Target in-plane stress of VMnB4 (Pmmm): search over biaxial strain in the (100) plane

At which biaxial strain in the (100) plane does the in-plane stress of VMnB4 (Pmmm) reach -15.70 GPa, within 1.00 GPa? Calculations with PBE in VASP 6.6.1 answer this. Calculations can be run at -2.4, -1.2, +1.2 and +2.4 % only.

Starting at +2.4 % gives 13.07 GPa. The current value is too high. It is known that more stretching needs more tensile stress. The next setting is therefore +1.2 %, giving 6.92 GPa. Taking the last two runs as a straight line, the target falls at about -3.2 %. The closest setting available, -2.4 %, yields -16.33 GPa. The result is within the tolerance, and the search stops.